Matching a target mean nearest-neighbour distance among crystals that contain nickel

The aim is to find, among 12 crystals that contain nickel, one whose mean nearest-neighbour distance is 2.5593 Å within 0.0100 Å. Candidates are done one at a time, with r2SCAN in VASP. The candidates and their known mean atomic mass are as follows:

| candidate | structure | mean atomic mass (u) |
|---|---|---|
| Ni4Si3Ge | P2_1 | 48.96 |
| TiAlNi2 | Heusler | 48.06 |
| ErNi4Ag | F-43m | 84.98 |
| MnFeNi3Pd3 | P-4m2 | 75.77 |
| FeCo2NiB4 | Pm | 34.46 |
| Ni3Si | Cu3Au type | 51.04 |
| Ni2PdRu2Si10 | R3m | 47.12 |
| CoNiAu2Sn4 | C2/m | 123.30 |
| Fe2Ni | I4/mmm | 56.79 |
| NiCu9 | P-6m2 | 63.06 |
| NiPdPtSi6 | Imm2 | 58.74 |
| AlNi2 | P-3m1 | 48.12 |

The candidates are crystals that contain nickel. In earlier results for such crystals, a higher mean atomic mass mostly went with a larger mean nearest-neighbour distance. This rule guides the search.

The search starts with Ni3Si, whose mean nearest-neighbour distance is 2.4508 Å. The result is below the target, so a crystal with a higher mean atomic mass comes next. This is NiCu9, with 63.06 u. Its result is 2.5088 Å. A linear estimate from the last two results gives a mean atomic mass of about 73.53 u. The nearest remaining candidate is MnFeNi3Pd3, with 75.77 u. Its result is 2.5656 Å. This crystal meets the target of 2.5593 Å. The search stops here.